Crystals of space group P6_3/mmc that contain oxygen: selection by longitudinal speed of sound

Among 10 crystals of space group P6_3/mmc that contain oxygen, we look for one with a longitudinal speed of sound of 5.01 km/s ± 0.09 km/s. Candidates are calculated one by one with SevenNet-0 in SevenNet 0.13.0.

Earlier calculations give the mean nearest-neighbour distance of each candidate:

| candidate | mean nearest-neighbour distance (Å) |
|---|---|
| Pb3BPO3 | 2.06 |
| GaBiO3 | 2.05 |
| Zn2Al2O5 | 1.94 |
| Zn2In2O5 | 2.04 |
| Zn2Ga2O5 | 1.97 |
| LiTaO2 | 2.14 |
| Mg4ScAlO7 | 1.97 |
| InCuO2 | 1.94 |
| YInCd2O5 | 2.20 |
| KLaO2 | 2.46 |

The choice uses a trend from earlier results for crystals of space group P6_3/mmc that contain oxygen: where the mean nearest-neighbour distance is larger, the longitudinal speed of sound is mostly lower.

Starting with Pb3BPO3, the calculation gives 3.31 km/s. To raise the result, the next crystal has a smaller mean nearest-neighbour distance: Zn2Al2O5, 1.94 Å, giving 7.20 km/s. The last two results give a linear estimate of about 2.01 Å for the mean nearest-neighbour distance. Among the rest, Zn2In2O5 (2.04 Å) is nearest. It gives 5.63 km/s. Drawing a straight line through the last two results gives a mean nearest-neighbour distance of about 2.08 Å. The closest remaining crystal is GaBiO3, at 2.05 Å, with 5.04 km/s. This crystal meets the target 5.01 km/s, and the search ends.